**Finding the biaxial strain in the (0001) plane that gives LiCoO2 (R-3m) a chosen band gap**

This example asks at which biaxial strain in the (0001) plane the band gap of LiCoO2 (R-3m) equals 2.40 eV, to within 0.01 eV. We answer it by calculations in GPAW with GLLB-SC. These calculations start from structures that had been relaxed with PBEsol, not with the method used for the values themselves. Calculations are available only at the following settings: -1.2, 0, +1.2 and +2.4 %.

The first run, at 0 %, gives 2.54 eV. The value is too high. Since one run cannot tell us in which direction to move, we try a second setting, +1.2 %, and obtain 2.47 eV.

A linear estimate from the last two runs puts the target at about +2.4 %. The nearest setting we can use is +2.4 %, and it gives 2.40 eV. The result lies within the tolerance, so no further runs are needed.